# The biaxial strain in the (001) plane required for a chosen density in ZnS (zinc blende)

At which biaxial strain in the (001) plane does the density of ZnS (zinc blende) come to 4.037 g/cm³, to within 0.006 g/cm³? We answer this question with SevenNet-0 calculations in SevenNet. Runs may be carried out at -1.2, 0, +1.2 and +2.4 %, and at no other settings.

The first run, at +2.4 %, gives 3.923 g/cm³. As the value found so far is too low and stretching a crystal usually lowers its density, the search continues with +1.2 %. The result at this setting is 3.958 g/cm³. A straight line through the last two runs reaches the target at about −1.5 %. The nearest available setting is −1.2 %, which gives 4.037 g/cm³. This agrees with the target within the tolerance, and the search concludes.